This study searches for the biaxial strain in the (001) plane that brings the density of states near the Fermi level of Fe4CoPt3 (I4/mmm) to 0.889 states/eV per atom, to within 0.010 states/eV per atom, using PBE calculations in SIESTA. Only the settings -1.2, 0, +1.2 and +2.4 % were available for the runs.

Starting from 0 %, the first result is 0.864 states/eV per atom. To learn which way the value moves, a second run is made at -1.2 %, since the result so far is too low. This run gives 0.824 states/eV per atom.

A straight line through the last two runs reaches the target at about +0.8 %. The nearest available setting is +1.2 %, which gives 0.912 states/eV per atom. Both neighbouring settings, 0 % and +1.2 %, miss the tolerance, although the target of 0.889 states/eV per atom lies between their results. The search therefore reports +1.2 % as the closest, with 0.912 states/eV per atom. Interpolating linearly between the two results gives an estimate of about +0.6 %.